This section locates the share of N replaced by P at which the calculated lattice parameter a of BN (wurtzite) equals 3.2073 Å, within 0.0300 Å. All runs use GFN1-xTB in tblite. Only the settings 0, 33.3, 66.7, 83.3 and 100 % are admissible for the calculations.

The search begins at 66.7 %, with a result of 3.0003 Å. With the result below the target and only one point available, a run at 100 % tests the direction. It returns 3.2204 Å. This value falls inside the tolerance, which concludes the search. An interpolation between runs gives about 98.0 % for exactly 3.2073 Å.